Searching films with (001) faces that contain tungsten for a target surface energy

Among 16 films with (001) faces that contain tungsten, we look for one whose surface energy equals 4.39 J/m² to within 0.10 J/m². The surface energy is calculated with r2SCAN in the unnamed code, one candidate after another. From earlier calculations we already know the mean nearest-neighbour distance of each candidate, as listed in the following table.

```
candidate	crystal structure	film	mean nearest-neighbour distance (Å)
W4Mo3(001)	I4/mmm	11.0 Å	2.673
TiWO4(001)	P-42_1m	11.6 Å	1.915
V4W3(001)	I4/mmm	10.6 Å	2.565
Nb2W(001)	I4/mmm	19.4 Å	2.766
TiW(001)	P2_1/m	5.1 Å	2.538
CuWO4(001)	P2/c	5.0 Å	1.794
W(001)	bcc	9.5 Å	2.660
TiIr2WO8(001)	Immm	9.8 Å	1.937
WP(001)	Pnma	12.5 Å	2.450
Rh2WO6(001)	P4_2/mnm	18.0 Å	1.928
WMo2Si6(001)	C222	19.7 Å	2.521
W2MoSi6(001)	C222	13.2 Å	2.497
WGe(001)	P2_13	12.5 Å	2.512
WMoC(001)	P2_12_12	6.0 Å	2.075
WPbO4(001)	I4_1/a	6.0 Å	1.903
AlWO4(001)	P2_1/c	10.0 Å	1.855
```

Our choice is guided by earlier results for films with (001) faces that contain tungsten, in which a larger mean nearest-neighbour distance mostly went along with a higher surface energy.

The first candidate is V4W3(001), and the calculation gives a surface energy of 4.01 J/m². Since the value is too low, the search turns to a larger mean nearest-neighbour distance, choosing W(001) (2.660 Å). It gives 4.36 J/m². This crystal thus meets the target of 4.39 J/m² within the tolerance, and the search is complete after two runs.